# Finding the strain along [111] under uniaxial stress that gives Si3SnC4 (P-43m) a chosen uniaxial stress

The aim is to find the strain along [111] under uniaxial stress that gives Si3SnC4 (P-43m) a uniaxial stress of 3.716 GPa, to within 0.700 GPa. Runs with PBE in ABINIT settle the question. Runs are available only at the following settings: -1.6, -0.8, +0.8 and +1.6 %.

The first run, at +1.6 %, gives 6.516 GPa.

So far the result is too high. It is known that more stretching needs more tensile stress, which points the search toward −0.8 %. That run gives −3.418 GPa.

Drawing a straight line through the last two results puts the target near +0.92 %. The closest setting on offer is +0.8 %, and it gives 3.279 GPa.

That is within the tolerance, so the search ends here.